This section seeks the pressure for which CsLaCl4 (R-3m) attains a change in volume per atom of −5.2 %, allowing a deviation of 0.5 %. The change in volume per atom is calculated with PBEsol using VASP. Runs were possible at 1.5, 3, 4.5 and 6 GPa only, and the discussion below is confined to these settings.

A first run is made at 3 GPa, yielding −9.3 %. The result is too low. Since one run alone does not indicate the direction in which to proceed, a further calculation follows at 4.5 GPa, which yields −12.5 %.

A linear estimate based on the last two runs places the target near 1.1 GPa. The closest setting that can be used is 1.5 GPa, and there the result is −5.4 %. With this result, the target of −5.2 % is met within the tolerance, and the search concludes after three runs.